## Searching among crystals that contain tin for a given effective electron mass

Calculations with PBE, carried out in VASP 6.6.1 for one candidate after another, are used to find which of 11 crystals that contain tin has an effective electron mass of 0.16 mₑ within 0.04 mₑ. Earlier calculations give the band gap of each candidate, as listed in the following table.

```
candidate      structure  band gap (eV)
Ba3Ti2SnO9          Pmm2           1.93
Si5Sn3              C2/c           0.49
ZrHf2SnO8          I-42m           3.59
LiLaSn2O6          Fm-3m           1.40
MgCdSn2O4             Pm           0.69
Ge3Sn3N8              C2           0.37
Sc2Sn2Te5             Cm           0.52
ZrSi2SnO8             Cm           3.45
Na4SnS4          P-42_1c           2.08
CdSnF6               R-3           3.82
Mg3ZnGe2Sn2N8         P1           1.35
```

Within crystals that contain tin, earlier results show the effective electron mass mostly rising as the band gap does, so that a larger band gap points to a larger effective electron mass. This guides the selection.

1. For Sc2Sn2Te5, the first candidate, the calculation gives 0.78 mₑ.
2. Since the value exceeds the target, the search moves to Ge3Sn3N8, whose band gap of 0.37 eV is smaller. Its result is 0.10 mₑ.
3. Being too low, the value points to a larger band gap. Accordingly, Si5Sn3 (0.49 eV) is calculated next, giving 0.15 mₑ.

This meets the target: Si5Sn3 gives 0.15 mₑ, after three runs in total.